Which biaxial strain in the (0001) plane brings the strain normal to the plane of ScFeBi2O6 (R3) to −0.40 %, give or take 0.09 %? The answer comes from PBEsol calculations in VASP. Results are available for -1, -0.5, +0.5 and +1 %, and nowhere in between.

The first run, at +1 %, gives −0.85 %. It is known that a crystal that is stretched in a plane usually gets thinner across it. With the current value too low, the next setting is +0.5 %, and it gives −0.44 %. With the target of −0.40 % met within the tolerance, the search ends.